Which biaxial strain in its plane gives BiSbTe3 (single layer) the right electron affinity

At which biaxial strain in its plane does BiSbTe3 (single layer) reach an electron affinity of 4.491 eV, within 0.020 eV? We answer that by running PBEsol calculations in VASP 6.6.1. We can only run it at -1, -0.5, 0, +0.5 and +1 %, so those are the settings to pick from.

The first run, at 0 %, gives 4.373 eV.

The value is below the target, but one run doesn't tell us which way to move. At +0.5 % we get 4.453 eV.

Good direction, so we keep going to +1 %, which gives 4.531 eV.

So the search ends without a match. The settings +0.5 % and +1 % sit next to each other and bracket 4.491 eV, yet both miss the tolerance. The best we have is +0.5 % with 4.453 eV, and interpolating linearly puts the target at roughly +0.74 %.